The isotropic strain is varied until the band gap of HgI2 (2H-MoS2 type) lies within 0.02 eV of 0.40 eV. The band gap is obtained with PBE+D3(BJ) in the unnamed code. Only the settings -4.21, 0, +1.4 and +4.21 % are available for calculation.

The first run, at 0 %, gives 0.34 eV. The value is too low. The direction is not yet known, so a further run is made at +4.21 %. It yields 0.59 eV. From a straight line through the last two results, the target lies at about +1.0 %. The next run is at +1.4 % and gives 0.45 eV. The results for 0 % and +1.4 % lie on either side of the target of 0.40 eV. These two settings are neighbours in the available set. Both results miss the tolerance. The nearer one belongs to +1.4 % and equals 0.45 eV. The target would be reached at about +0.8 % on a straight line between them.